This search looks for the biaxial strain in the (001) plane that brings the density of CsO2 (I4/mmm) to 3.92 g/cm³ within 0.02 g/cm³. All runs use SCAN in VASP. At present, the calculations can be carried out at -2, -1, 0, +1 and +2 % only.

A first run at 0 % comes out at 4.01 g/cm³. The value so far is too high. Because stretching a crystal usually lowers its density, the next run uses +1 %, which gives 3.93 g/cm³. The search is complete after two runs, since the value meets the tolerance.